Which of these 12 films with (11-20) faces has a surface energy of 0.63 J/m², within 0.09 J/m²? I answered this with PET-OMat-S calculations in UPET 0.3.1, one candidate after another. For reference, here is the mean nearest-neighbour distance of every candidate from earlier calculations.

| candidate | crystal structure | film | mean nearest-neighbour distance (Å) |
|---|---|---|---|
| YNbSN2(11-20) | P-6m2 | 3.6 Å | 2.1199 |
| KInS2(11-20) | R-3m | 3.9 Å | 2.6909 |
| Zr2Hf2C3N(11-20) | R-3m | 6.5 Å | 2.1359 |
| CdHgSeS(11-20) | R3m | 6.4 Å | 2.5545 |
| CsCrS2(11-20) | R-3m | 3.7 Å | 2.6359 |
| Al3GaSb4(11-20) | R3m | 11.0 Å | 2.6805 |
| Mg4SiGe(11-20) | R-3m | 11.2 Å | 2.7294 |
| WMoN2(11-20) | P3m1 | 8.7 Å | 1.9908 |
| AlBAs2(11-20) | R3m | 5.6 Å | 2.1623 |
| YScAlN3(11-20) | P3m1 | 4.8 Å | 2.0525 |
| Sn2TeSe(11-20) | R-3m | 4.3 Å | 2.8331 |
| Ga2In3As4P(11-20) | R3m | 8.4 Å | 2.5242 |

I rely on a trend seen in earlier results for films with (11-20) faces: those with a larger mean nearest-neighbour distance mostly have a lower surface energy. My first calculation is for KInS2(11-20). The result is 0.10 J/m². That is too low, so I take a crystal with a smaller mean nearest-neighbour distance: CdHgSeS(11-20), with 2.5545 Å. It gives 0.24 J/m². Drawing a straight line through the two most recent results, the target corresponds to a mean nearest-neighbour distance of roughly 2.1745 Å. Of the candidates left, AlBAs2(11-20) (2.1623 Å) is nearest, and its result is 0.64 J/m². The result is close enough to 0.63 J/m², which makes this the crystal I was after.